Problem: at which strain along [010] under uniaxial stress does the transverse strain of NbW3SeS7 (Pm) reach 0.130 %, within 0.020 %? We answer this with calculations using GFN1-xTB in tblite 0.8.0. Runs are possible only at the settings -1.5, -0.75, +0.75 and +1.5 %.

A first calculation at +1.5 % yields -0.249 %. Physics helps here: a crystal that is stretched in one direction usually shrinks across it. The current value is too low. So we move to +0.75 %. Its result is -0.123 %.

We draw a straight line through the last two results. It meets the target near -0.76 %. We run at -0.75 %, the closest setting, and get 0.123 %. This lies within the tolerance, so we are done.